This search runs through 10 gallium-doped crystals one at a time, calculating the substitution energy with PBE in the unnamed plane-wave code, until one gives 4.16 eV within 0.20 eV. Each candidate has a distance to the site's neighbours from earlier calculations. These are listed below.

| candidate | crystal structure | defect | mean distance to neighbours (Å) |
|---|---|---|---|
| CeCu2Ge2 | I4/mmm | Ga-doped, cell of 25 atoms | 2.46 |
| HfSiN2O | P2_1 | Ga-doped, cell of 30 atoms | 1.91 |
| MoSiC2 | P6_3mc | Ga-doped, cell of 32 atoms | 2.04 |
| Al2Mo | Cmmm | Ga-doped, cell of 54 atoms | 2.78 |
| ScHf3Al12 | P4mm | Ga-doped, cell of 32 atoms | 2.94 |
| MgHfSi2O7 | C2 | Ga-doped, cell of 33 atoms | 1.86 |
| NiPdSiGe | Pmn2_1 | Ga-doped, cell of 32 atoms | 2.61 |
| V2Si3C5 | P3m1 | Ga-doped, cell of 40 atoms | 2.02 |
| Si3Ge3Sn2C2 | Cm | Ga-doped, cell of 30 atoms | 2.09 |
| Ge3SnC4 | Pm | Ga-doped, cell of 32 atoms | 2.06 |

Among gallium-doped crystals, a larger distance to the site's neighbours has mostly gone with a lower substitution energy in earlier results. The search uses this as a guide. The calculation for Ga-doped MoSiC2 comes first and yields 1.15 eV. Since the value is below the target, the search moves to a smaller distance to the site's neighbours. Ga-doped MgHfSi2O7, at 1.86 Å, yields 5.31 eV. A straight line through the two latest results gives a distance to the site's neighbours of about 1.91 Å. Ga-doped HfSiN2O comes nearest with 1.91 Å, and its result is 4.04 eV. The crystal meets the criterion, so no further candidate is needed. Total: three runs.